Band gap of MgZrTiO5 (Cmc2_1) as a function of pressure

For MgZrTiO5 (Cmc2_1), the pressure is sought at which the band gap equals 3.83 eV, within 0.01 eV. Calculations with r2SCAN, carried out in the unnamed code, provide the answer. Only the settings 0, 2, 4 and 8 GPa are accessible to calculation.

Starting at 2 GPa, one obtains 3.76 eV. As the result is too low and its dependence on the setting is not yet known, a second run is carried out at 0 GPa. The value obtained is 3.74 eV. According to a straight line through the last two points, the target lies at about 9.0 GPa. Of the available settings, 8 GPa is nearest. It yields 3.83 eV. The result is thus close enough to the target, and the search is complete after three runs.